The question here is at which share of Ni replaced by Pd the mean nearest-neighbour distance of Cs2Ni3Se4 (Fmmm) reaches 2.71 Å, within 0.01 Å, and we answer it with PBE calculations in CP2K 2026.2. Keep in mind, though, that runs are possible at 0, 33.3, 66.7 and 100 % and nowhere in between.

We start at 100 %, which gives 2.79 Å. The first run lay at the limit of the available settings, and its value is too high. Of the settings left, 33.3 % is taken next. The result is 2.68 Å. A straight line through the last two runs reaches the target at about 51 %. The nearest setting we can use is 66.7 %, and it gives 2.71 Å. This lands close enough to 2.71 Å, so we are done after three runs.

To keep track of everything, the table below collects every run described above, in the order it was made.

```
share replaced (%)  mean nearest-neighbour distance (Å)
100                                                2.79
33.3                                               2.68
66.7                                               2.71
```